### Solution: choosing the share of As replaced by P that gives Al4SbAs3 (Cm) its wanted formation energy

Problem: at which share of As replaced by P does the formation energy of Al4SbAs3 (Cm) reach -0.3790 eV/atom, within 0.0040 eV/atom? Calculations with PET-OMat-S in UPET 0.3.1 answer this. The setting must be one of 0, 33.3, 66.7 and 100 %, as no other runs are possible.

At 66.7 %, the first run gives -0.4347 eV/atom.
One run cannot tell which way raises the value, so the next is at 33.3 %. It gives -0.3990 eV/atom.
The straight line through the last two points meets the target near 15 %. Next, then, is 0 %, with -0.3765 eV/atom.
Since this lies within the tolerance of the target value, no further runs are needed.